Tuning the density of NiPd2Sn4 (Cm) by biaxial strain in the (010) plane

Target: density of NiPd2Sn4 (Cm) at 8.81 g/cm³ ± 0.02 g/cm³. Variable: biaxial strain in the (010) plane. Method MACE-MPA-0, program MACE. Runs are available only at -4.5, -3, -1.5 and 0 %.

The first calculation, at 0 %, gives 8.72 g/cm³. Because stretching a crystal usually lowers its density, a value that is too low calls for a step toward −1.5 %. Run at −1.5 %: 8.82 g/cm³. This is within the tolerance around the target of 8.81 g/cm³, so the search ends here after two runs. By interpolation, 8.81 g/cm³ falls at roughly −1.35 %.